Finding a crystal with a chosen density among crystals of space group Pm-3m

The density should be 8.95 g/cm³, within 0.30 g/cm³. Candidates: 12 crystals of space group Pm-3m, calculated in turn with RPBE in VASP.

The table lists the mean atomic mass, known beforehand, for each candidate.

| candidate | mean atomic mass (u) |
|---|---|
| Sr | 87.6 |
| Rh | 102.9 |
| Pb | 207.2 |
| In | 114.8 |
| Ti3AlN | 36.9 |
| K | 39.1 |
| V | 50.9 |
| Cs | 132.9 |
| Mg | 24.3 |
| Tl | 204.4 |
| Cd | 112.4 |
| Zn | 65.4 |

The choice of candidates follows a trend seen earlier for crystals of space group Pm-3m. Those with a higher mean atomic mass mostly have a higher density.

Run 1, Zn: 5.65 g/cm³. Too low, so a crystal with a higher mean atomic mass is next: Cs (mean atomic mass 132.9 u). It gives 1.53 g/cm³. The rule of thumb fails for Cs: its result moved away from the target. So mean atomic mass is not the only factor. The search goes on. To bring the value up, Pb is chosen for its higher mean atomic mass (207.2 u). Result: 9.61 g/cm³. A linear estimate puts the target at a mean atomic mass of about 201.1 u. Tl comes nearest with 204.4 u and yields 9.15 g/cm³. This crystal matches the target within the tolerance, which ends the search after four runs.